### Locating the share of As replaced by P at which AlAs (zinc blende) attains a target Debye temperature

We determine the share of As replaced by P at which the Debye temperature of AlAs (zinc blende) reaches 443.6 K within 8.0 K, using PBEsol calculations in Quantum ESPRESSO 7.5. Calculations are available only at the following settings: 0, 25, 50, 75 and 100 %.

The first run, at 0 %, gives 382.0 K. With the first result, obtained at the end of the range, lying below the target, the remaining candidates all lie on one side. 50 % follows and yields 443.7 K. As this is within tolerance of the target value, no further runs are needed.